Here I try to find, out of 10 crystals that contain niobium, one whose formation energy is -0.96 eV/atom within 0.10 eV/atom. Each candidate is calculated separately with r2SCAN in GPAW 26.7.0. I already have the mean atomic mass for every candidate, as listed here.

```
candidate   structure  mean atomic mass (u)
Nb3AsP2          Fdd2                    69
SrNb2C2          P2/m                    59
Nb3VCN3          Pmm2                    48
K2TaNbO6       P4/mmm                    45
TaNbSi2          R-3m                    83
NbMo2       CdI2 type                    95
NaHfNbPbO6      F-43m                    60
LaYNb2O8           P2                    45
Ta2NbIr       Heusler                   162
Ta2NbVC4         Pmm2                    69
```

In earlier results for crystals that contain niobium, the formation energy mostly rises with the mean atomic mass, so a higher mean atomic mass points to a higher formation energy. I picked candidates on that basis.

My first calculation is for K2TaNbO6 and gives -2.85 eV/atom.

The last result falls short, so I turn to NbMo2, whose mean atomic mass of 95 u is higher. This gives -0.09 eV/atom.

Drawing a straight line through the last two results, I expect the target at a mean atomic mass of about 79 u. TaNbSi2, with 83 u, is nearest and gives -0.15 eV/atom.

That is too high, so I take a crystal with a lower mean atomic mass next: NaHfNbPbO6, with 60 u. It gives -2.72 eV/atom.

Too low, so next comes Nb3AsP2 with a higher mean atomic mass of 69 u, giving -1.00 eV/atom.

With this result, the search is complete. This is the crystal I was after.